The volume per atom of TaSe2 (R3m) is to be brought to 21.217 Å³, within 0.100 Å³, by adjusting the pressure. All runs use r2SCAN+D3(BJ) in the unnamed plane-wave code. The admissible settings are limited to 0, 2, 4, 6 and 8 GPa.

A first calculation is made at 0 GPa, with the result 22.076 Å³.

At this stage the result is too high. It is known that pressure lowers the volume per atom. The search therefore moves to 2 GPa, where the value is 21.159 Å³.

With this result inside the tolerance, the search stops.

Interpolation between the calculated points gives about 1.87 GPa for a value of exactly 21.217 Å³.